The task is to find, among 12 crystals of two elements, a crystal with an elastic constant C11 of 138.9 GPa to within 10.0 GPa. Each candidate is calculated in turn with rSCAN in GPAW 26.7.0.

The mean nearest-neighbour distance of each candidate is known from earlier calculations and is listed in the following table.

| candidate | mean nearest-neighbour distance (Å) |
|---|---|
| InAs (zinc blende) | 2.6426 |
| GaP (zinc blende) | 2.3718 |
| TlI (rock salt) | 3.5196 |
| AlNi (CsCl type) | 2.4803 |
| CuCl (zinc blende) | 2.3198 |
| LaZn (CsCl type) | 3.2490 |
| RbBr (rock salt) | 3.4579 |
| InP (zinc blende) | 2.5516 |
| TlCl (rock salt) | 3.2042 |
| BaO (rock salt) | 2.7814 |
| AlN (rock salt) | 2.0193 |
| InN (rock salt) | 2.3243 |

Earlier results for crystals of two elements show that those with a larger mean nearest-neighbour distance mostly have a lower elastic constant C11, and this guided the choice of candidates. The first calculation, for TlCl, yields 49.5 GPa. With the result too low, the search moves to BaO, whose mean nearest-neighbour distance of 2.7814 Å is smaller, and obtains 137.3 GPa. This crystal therefore meets the target of 138.9 GPa, which completes the search after two runs.